## Finding the share of Ba replaced by Sr that sets the band gap of BaTiO3 (R3m)

This search looks for the share of Ba replaced by Sr at which the band gap of BaTiO3 (R3m) comes to 3.61 eV, within 0.03 eV. Each run uses r2SCANh in VASP. All structures come from an earlier relaxation with PBE. Only the values 0, 33.3, 66.7 and 100 % can be sampled in the calculations.

We start at 0 %. The result is 3.71 eV. Run one used the outermost setting, and the value came out too high. The remaining settings are all on one side. The search moved to 66.7 %. This run gave 3.40 eV. From a straight line through the last two points, the target lies at about 22 %. The run at 33.3 % gives 3.55 eV. The results for 0 % and 33.3 % lie on either side of the target of 3.61 eV. These settings are neighbours. Neither is within the tolerance, so no setting fits. The nearest result is 3.55 eV, from 33.3 %. Between the two, a straight line reaches the target at about 21 %.